We want the share of Co replaced by Ni at which FeCoSn2 (P6/mmm) has a mean nearest-neighbour distance of 2.624 Å. A deviation of up to 0.001 Å is acceptable. The calculations use MACE-MPA-0 in MACE. Only the settings 0, 33.3, 66.7 and 100 % are open to us.

The starting point is 33.3 %. There the value is 2.630 Å. Too high so far. We cannot yet tell which way to move. The second run, at 100 %, yields 2.650 Å.

A linear estimate from the last two runs points to about 13 %. The closest setting we can use is 0 %. The result there is 2.624 Å. That result is close enough to the target of 2.624 Å. The search stops here.

The runs above are summarized in the table below. They appear in the order in which they were made.

```
share replaced (%)  mean nearest-neighbour distance (Å)
33.3                                              2.630
100                                               2.650
0                                                 2.624
```